## Searching crystals that contain manganese for a target degree of spin polarisation near the Fermi level

We sought to identify which of 11 crystals that contain manganese has a degree of spin polarisation near the Fermi level of 24.5 %, to within 0.9 %, by calculating the degree of spin polarisation near the Fermi level of one candidate at a time with PBEsol in SIESTA. The table below gives the mean nearest-neighbour distance of every candidate as known from previous calculations.

```
candidate,structure,mean nearest-neighbour distance (Å)
SrCaMn2Bi4,P4mm,3.0497
Mn2CoAu,P4/mmm,2.5650
MnRh,CsCl type,2.5925
Sr2MnFeO6,P4/mmm,2.0514
MnRuSn4,I422,2.7782
MnGaPd2,Heusler,2.6482
MnFeSn4,I422,2.7373
Mn3Si,Pm-3n,2.2701
Sr2Mn2SiGe,Pmm2,2.7456
Mn3AlC,Pm-3m,2.0421
MnPt,P4/mmm,2.6762
```

Earlier data for crystals that contain manganese suggest that the mean nearest-neighbour distance and the degree of spin polarisation near the Fermi level vary in opposite directions: where the mean nearest-neighbour distance is larger, the degree of spin polarisation near the Fermi level is mostly lower. The choice of candidates followed this pattern.

The search started with MnRh, yielding 78.3 %. The result lies above the target. The next candidate, SrCaMn2Bi4, has a larger mean nearest-neighbour distance (3.0497 Å) and gave 19.9 %. With the result below the target, the search moved to MnRuSn4, whose mean nearest-neighbour distance is smaller at 2.7782 Å, and obtained 24.5 %. This crystal thus satisfies the target of 24.5 % and concludes the search.